This section searches 14 crystals that contain cadmium for one with a bulk modulus of 110.3 GPa within 3.0 GPa. Each candidate's bulk modulus is calculated in turn with PBE, using the unnamed code.

Earlier calculations give the following values of formation energy for the candidates.

```
candidate	structure	formation energy (eV/atom)
Al2CdS4	spinel	-0.97
ZnCdSn2O6	R3	-1.43
Ca2CdHgS4	P3m1	-1.14
ZnCdO2	P-4m2	-1.18
CdHg2Te2Se	P3m1	-0.29
Cd6TeSe5	P3m1	-0.59
CdSnPb4Te6	P-3m1	-0.37
ZnCd4Se5	Imm2	-0.64
Li4CdP2	R-3m	-0.56
ZnCd5SeS5	P3m1	-0.65
Mg2ZnCdO4	Amm2	-1.87
CdHgTeS	P-4m2	-0.33
CdAg2GeSe4	I-42m	-0.31
MgZn2CdTe4	P-4m2	-0.55
```

Earlier results for crystals that contain cadmium show that those with a higher formation energy mostly have a lower bulk modulus, and this guides the choice of candidates. The first candidate is ZnCd5SeS5, whose bulk modulus comes out at 52.9 GPa. The value falls short of the target, so the next candidate should have a lower formation energy. ZnCdSn2O6, at -1.43 eV/atom, gives 125.6 GPa. Drawing a straight line through the two latest results gives a formation energy of about -1.27 eV/atom. ZnCdO2, with -1.18 eV/atom, is the nearest of those remaining and gives 108.8 GPa. This crystal is therefore the one being looked for.